## The strain along [11-20] under uniaxial stress at which W3MoSe2S6 (P3m1) reaches a chosen band gap

We look for the strain along [11-20] under uniaxial stress that brings the band gap of W3MoSe2S6 (P3m1) to 0.86 eV, allowing a deviation of 0.02 eV. Each run uses rSCAN in VASP. The geometry of each crystal was taken from a previous relaxation with PBE+D3(BJ). Runs are possible at -1.5, 0, +1.5 and +3 % and at no other setting.

We start at 0 %. The result is 0.76 eV. The value is below the target. With only one run, the direction is not yet known, so we try +1.5 % as well and obtain 0.64 eV. From a straight line through the two latest points, the target should be near -1.2 %. At -1.5 %, the nearest possible setting, we get 0.86 eV. Since this value lies within the tolerance, no further run is needed.